Calculations with UPET at the PET-MAD-S 1.6 level are applied to 12 crystals that contain cadmium, one at a time, to find a crystal whose transverse speed of sound is 1.444 km/s within 0.050 km/s.

The following table records the mean atomic mass, already known for every candidate.

| candidate | structure | mean atomic mass (u) |
|---|---|---|
| HgCdTe2 | Pmn2_1 | 142 |
| HgCdSe2 | Pmn2_1 | 118 |
| CdSe | rock salt | 96 |
| Zn3Cd2TeSe4 | Imm2 | 86 |
| CdS2 | Pa-3 | 59 |
| Zn4CdSeS4 | Cm | 58 |
| ZnCd5TeSe5 | Cm | 96 |
| Cd8Te4Se3S | P3m1 | 105 |
| Cd2Hg5S7 | R3m | 104 |
| Cd2As2O7 | C2/m | 44 |
| Al4Cd2Se3S5 | Cm | 52 |
| MgCdSn3Se5 | Cm | 89 |

The choice of candidates was guided by earlier results for crystals that contain cadmium, in which a higher mean atomic mass is mostly accompanied by a lower transverse speed of sound.

The first candidate is Zn4CdSeS4, whose transverse speed of sound comes out as 2.501 km/s. The value lies above the target, which points to a candidate whose mean atomic mass is higher. For Cd8Te4Se3S, with 105 u, the result is 1.517 km/s. Too high a result leads next to HgCdSe2, whose mean atomic mass of 118 u is higher, and the calculation gives 1.478 km/s. This value matches the target of 1.444 km/s within the tolerance, so this crystal is the one sought.